**Finding the strain along [100] under uniaxial stress at which AlGa3AsP3 (Amm2) reaches a target density**

To find the strain along [100] under uniaxial stress that gives AlGa3AsP3 (Amm2) a density of 3.740 g/cm³ (within 0.004 g/cm³), I ran a series of GFN1-xTB calculations in tblite. The set of settings is fixed at -2.4, -1.2, 0, +1.2 and +2.4 %, and runs outside that set are not possible.

The first calculation is at +2.4 % and yields 3.701 g/cm³. Here it helps to recall that stretching a crystal usually lowers its density. The value is currently too low, so the next run uses 0 % and gives 3.741 g/cm³. That counts as a match for the target, and the search is finished after two runs. Exactly 3.740 g/cm³ would lie at about +0.06 %, judging by interpolation between the runs.